At which biaxial strain in the (010) plane does Al2InN3 (Cm) attain an in-plane stress of 4.13 GPa, within 0.80 GPa? PBE calculations in VASP 6.6.1 address this. The accessible settings are limited to -2.4, -1.2, +1.2 and +2.4 %.

Initially, at −1.2 %, the value is −4.01 GPa.
Because more stretching needs more tensile stress, a result that is too low points to +1.2 % as the next setting. This run gives 3.98 GPa.
This value is within the tolerance, and the search stops here after two runs.